The question was at which pressure the band gap of LaYIn2O6 (P3m1) would reach 3.007 eV, within 0.010 eV, and we answered it with HSE06@PBE calculations in GPAW. The structures we used had already been relaxed with r2SCAN, a different method from the one used here. Only the settings 0, 3, 6 and 9 GPa are admissible for the calculations.

The first run, at 0 GPa, gave 2.754 eV. That first run, at the outermost setting, gave a value that was too low. Nothing lay past it, so we went the other way to 6 GPa, and the result was 2.927 eV. Joining the last two results with a straight line pointed to about 8.8 GPa for the target. The run at 9 GPa, the nearest available setting, gave 3.006 eV. That was within the tolerance, so we stopped there.

The runs we described are gathered here in the order in which we carried them out.

```
pressure (GPa)	band gap (eV)
0	2.754
6	2.927
9	3.006
```